Using GPAW and HSE06@PBE, we sought the strain along [0001] under uniaxial stress at which the minimum direct gap of GaBSbP (P3m1) comes to 1.37 eV, with a tolerance of 0.03 eV. Structures were relaxed beforehand with PBEsol. Runs are available only at -4.5, -3, -1.5 and 0 %.

At 0 %, the starting value is 1.56 eV.
With the first run at an extreme setting and its value too high, the search can only continue to one side. -1.5 % gives 1.43 eV.
Continuing in the same direction to -4.5 % gives 1.13 eV, since the last step was not enough.
With the target between the values at -4.5 % and -1.5 %, a run at -3 % follows, giving 1.28 eV.
No setting meets the target. -3 % and -1.5 % are neighbouring settings whose results bracket 1.37 eV, but neither is within tolerance. The closest is -1.5 %, with 1.43 eV, and a straight line between the two reaches the target at about -2.1 %.